# Search among crystals of space group Amm2 for a crystal with a given longitudinal speed of sound

Aim: a crystal among 11 crystals of space group Amm2 with a longitudinal speed of sound of 6.76 km/s, within 0.20 km/s. Method: MACE-MPA-0+D3(BJ) in MACE 0.3.16, one candidate at a time.

The mean atomic mass is already known for each candidate:

\begin{tabular}{lr}
\hline
candidate & mean atomic mass (u) \\
\hline
MgTaVO6 & 39.13 \\
Sr2ZrSnO6 & 48.12 \\
TaSbO5 & 54.67 \\
Ba2TiPbO6 & 62.57 \\
K2PtIBr3 & 91.41 \\
MgSiP2O8 & 20.19 \\
RbScHf2O6 & 58.34 \\
KScZr2O6 & 36.25 \\
K2PtI3Br & 104.84 \\
Ga4AsP3 & 55.84 \\
Sr2ZrTiO6 & 41.03 \\
\hline
\end{tabular}

Earlier results for crystals of space group Amm2 show that those with a higher mean atomic mass mostly have a lower longitudinal speed of sound. I use this to guide the choice of the next candidate.

For the first candidate, Sr2ZrTiO6, the result is 6.52 km/s. Too low. The next candidate has a lower mean atomic mass: MgTaVO6 (39.13 u). The result is 4.67 km/s. For MgTaVO6, the value went the wrong way, contrary to the rule of thumb, so the mean atomic mass does not decide everything. I go on. Since the result falls short of the target, I choose MgSiP2O8, with a lower mean atomic mass of 20.19 u. It yields 7.53 km/s. With the result above the target, I go to a higher mean atomic mass and calculate KScZr2O6 (36.25 u). It gives 6.84 km/s. With this crystal the target is met, and I end the search after four runs.